Among 11 crystals of space group P6_3/mmc, which one has a Young's modulus of 278 GPa, to within 10 GPa? Candidates are calculated one after the other with PET-OMat-S in UPET 0.3.1. The table below lists the previously calculated mean nearest-neighbour distance for each of the candidates.

```json
[
  {"candidate": "YNbN2", "mean nearest-neighbour distance (Å)": 2.2902},
  {"candidate": "Na3Sb", "mean nearest-neighbour distance (Å)": 3.1402},
  {"candidate": "Ir5B4", "mean nearest-neighbour distance (Å)": 2.1520},
  {"candidate": "Hf4VN3", "mean nearest-neighbour distance (Å)": 2.3350},
  {"candidate": "AlAuS2", "mean nearest-neighbour distance (Å)": 2.3411},
  {"candidate": "TiRe2", "mean nearest-neighbour distance (Å)": 2.6954},
  {"candidate": "Na3P", "mean nearest-neighbour distance (Å)": 2.8896},
  {"candidate": "RuWN2", "mean nearest-neighbour distance (Å)": 2.1513},
  {"candidate": "Na3As", "mean nearest-neighbour distance (Å)": 2.9662},
  {"candidate": "Na3Bi", "mean nearest-neighbour distance (Å)": 3.2083},
  {"candidate": "MgBr2", "mean nearest-neighbour distance (Å)": 2.6139}
]
```

The selection of candidates is guided by earlier results for crystals of space group P6_3/mmc, in which a larger mean nearest-neighbour distance mostly goes with a lower Young's modulus.

The first candidate is Na3P, whose Young's modulus comes out as 36 GPa. Being below the target, this result points to a crystal with a smaller mean nearest-neighbour distance. Ir5B4, whose mean nearest-neighbour distance is 2.1520 Å, gives 276 GPa. This crystal is therefore the one sought, and the search ends after two runs.